## The minimum direct gap across crystals that contain iodine and the search for a target value

The question: which of 11 crystals that contain iodine has a minimum direct gap of 0.7 eV, within 0.1 eV? The minimum direct gap is calculated with PBE+D3(BJ) in VASP, one candidate at a time. Previous calculations already give one property for each candidate. That property is the formation energy. The table shows it.

| candidate | structure | formation energy (eV/atom) |
|---|---|---|
| PbI2 | P6_3mc | −0.9342 |
| Mg4AsI5 | I4/mmm | −1.0100 |
| MgI2 | CdI2 type | −1.3701 |
| As2IBrO2 | P4mm | −0.7511 |
| Zn2AsI | R3m | −0.3072 |
| Sb2PI2Cl | Pmc2_1 | −0.3918 |
| HgICl | P-4m2 | −0.5927 |
| HfAsI | P3m1 | −0.8216 |
| PbI2 | P3m1 | −0.9347 |
| Au2IBr | I4_1md | −0.1616 |
| CdI2 | R3m | −0.8602 |

Among crystals that contain iodine, a higher formation energy mostly goes with a smaller minimum direct gap. Earlier results show this. It guides which candidate to try next.

First candidate: CdI2, with a minimum direct gap of 2.4 eV.

We are above the target. We pick a crystal with a higher formation energy. That is Zn2AsI, with −0.3072 eV/atom, and it gives 0.4 eV.

Drawing a straight line through the last two results gives about −0.3901 eV/atom for the formation energy. Of those left, Sb2PI2Cl (−0.3918 eV/atom) is nearest: 0.7 eV.

This is the crystal we wanted. No further candidates are needed.